This search looks for a crystal with a minimum direct gap of 2.3 eV, within 0.2 eV, among 11 crystals that contain silicon. Each candidate in turn gets an SCAN calculation in VASP.

Earlier calculations give the formation energy of each candidate, as listed below.

\begin{tabular}{lrr}
\hline
candidate & structure & formation energy (eV/atom) \\
\hline
SnSiO4 & Pmn2\_1 & -2.30 \\
WSi2 & P6\_422 & -0.20 \\
SiGe & P-3m1 & 0.03 \\
BaNa2SiTe4 & I-42m & -0.98 \\
HfSiO4 & Cmmm & -3.25 \\
ZrSiC2 & P3m1 & -0.11 \\
HfSiGeO6 & P2 & -2.77 \\
MgSiN2 & I-42d & -1.40 \\
Mg4SiSnO8 & F-43m & -2.80 \\
KAlSiO4 & P6\_3 & -3.10 \\
SiGeSn2Se4S4 & C2 & -0.43 \\
\hline
\end{tabular}

Among crystals that contain silicon, a higher formation energy mostly goes with a smaller minimum direct gap, according to earlier results. The search uses this to choose among the candidates.

1. The search begins with SiGe. Its minimum direct gap comes out at 1.0 eV.
2. Since the value is too low, the next choice is BaNa2SiTe4, with a lower formation energy of -0.98 eV/atom. The calculation returns 1.4 eV.
3. Joining the last two results by a straight line gives a formation energy of roughly -3.25 eV/atom. We take HfSiO4 (-3.25 eV/atom), the nearest candidate left, and obtain 2.4 eV.

That identifies the crystal in question, which ends the search after three runs.